Tuning the strain normal to the plane of Sr5Al9 (R-3m) by varying the biaxial strain in the (0001) plane

Using PBE in VASP, we searched for the biaxial strain in the (0001) plane at which the strain normal to the plane of Sr5Al9 (R-3m) came to 0.79 %, within 0.10 %. Because runs were possible at -2, -1, +1 and +2 % only, the search was restricted to this set of settings.

The search began at -2 %, with a result of 0.98 %.

At this point the value was too high. From physics, a crystal that is stretched in a plane usually gets thinner across it. Following this, -1 % was run next and gave 0.46 %.

The results for -2 % and -1 %, two neighbouring settings, bracketed 0.79 %, but neither was close enough. The search therefore ended without a match. -2 % was the closest, giving 0.98 %, and a straight line between the two points crossed the target near -1.6 %.